The task: among 10 crystals of space group P6/mmm, find one with a density of 3.27 g/cm³, within 0.40 g/cm³. Each candidate takes a PBE calculation in VASP, run one after another. This table lists the known mean atomic mass of each candidate.

\begin{tabular}{lr}
\hline
candidate & mean atomic mass (u) \\
\hline
Fe2Rh & 72 \\
Si3C & 24 \\
Hf5F & 152 \\
AlO4 & 18 \\
Ag3Sb2 & 113 \\
Lu2Sc3N & 83 \\
Cd3SeS2 & 80 \\
LiOs2 & 129 \\
NbTe & 110 \\
Ga2SnO3 & 51 \\
\hline
\end{tabular}

We can use a trend from earlier results: in crystals of space group P6/mmm, a higher mean atomic mass usually comes with a higher density.

The calculation for NbTe, the first candidate, gives 7.71 g/cm³.

Since the value is too high, the next candidate has a lower mean atomic mass: Ga2SnO3 with 51 u, giving 6.49 g/cm³.

To come down, we choose AlO4, whose mean atomic mass is lower, at 18 u. Its result is 2.93 g/cm³.

That is close enough to the target of 3.27 g/cm³, so this crystal is the answer.